**Finding the strain along [010] under uniaxial stress that gives Nb2VNi (Ama2) the wanted transverse strain**

For Nb2VNi (Ama2), I look for the strain along [010] under uniaxial stress that brings the transverse strain to -0.25 %, with a tolerance of 0.05 %. Each run is an HSE06 calculation in the unnamed code. I can only run the calculation at the following settings: -1.6, -0.8, +0.8 and +1.6 %.

My first run is at -0.8 %. The result is 0.27 %. My result is too high at this point. Since a crystal that is stretched in one direction usually shrinks across it, the next setting should be +1.6 %. It gives -0.51 %.

Fitting a straight line through the two latest runs, I estimate +0.80 %. At +0.8 %, the closest setting available, the value is -0.26 %. This is within the tolerance, so the search ends here.

To close, I list the runs described above in the table below, kept in the order in which I ran them.

```
strain (%),transverse strain (%)
-0.8,0.27
1.6,-0.51
0.8,-0.26
```